Here is how I found the biaxial strain in the (001) plane at which CdSiP2 (I-42d) has a volume per atom of 21.263 Å³, to within 0.020 Å³. All runs were done with OFR2 in VASP. Runs are possible only at -1.5, -0.75, 0, +0.75 and +1.5 %, so that is the set of settings to choose from.

I started at −0.75 % and got 20.923 Å³. Since the value was too low and stretching a crystal usually gives it more volume, the sensible next step was 0 %. It gave 21.046 Å³. On a straight line through the previous two points the target falls at about +1.32 %. Taking the nearest setting, +1.5 %, gave 21.267 Å³. Since this lies within the tolerance, the search was complete after three runs.